Using PBEsol in VASP, I looked for the pressure that brings the Poisson's ratio of FeSi (P2_13) to 0.2462, to within 0.0010. Keep in mind that we can run it at 0, 4, 8, 12 and 16 GPa, and at no other setting.

I started at 0 GPa, which gave 0.2379. Next comes 4 GPa, with a result of 0.2433. The reason for this choice is that the first run, at an end of the available settings, gave a value that was too low, which leaves only one side open. Drawing a straight line through the last two results puts the target at roughly 6.1 GPa. The closest setting I could use was 8 GPa, and it gave 0.2482. Neither 4 GPa nor 8 GPa gives a result within the tolerance, although they are neighbouring settings and 0.2462 lies between their results. Of the two, 8 GPa comes closest, at 0.2482. Drawing a straight line between the two results puts the target at about 6.4 GPa.